# Which share of Ge replaced by Si gives In2Ge2O7 (C2/m) the wanted gap between filled and empty levels

I want the share of Ge replaced by Si at which In2Ge2O7 (C2/m) has a gap between filled and empty levels of 4.19 eV, to within 0.01 eV. To find it, I run mTASK calculations in VASP. Before these calculations, I relaxed the crystal structures with HSE06. The settings available to me are 0, 10, 16.67 and 25 %, and nothing in between.

A first run at 16.67 % yields 4.17 eV. The result falls short of the target. I do not yet know the direction, so I try 10 % next, giving 4.08 eV. This took the result further from the target. I go to 25 % on the other side and obtain 4.20 eV. The result lies within the tolerance, and I end the search. Interpolating between the runs, I would expect exactly 4.19 eV at about 22.22 %.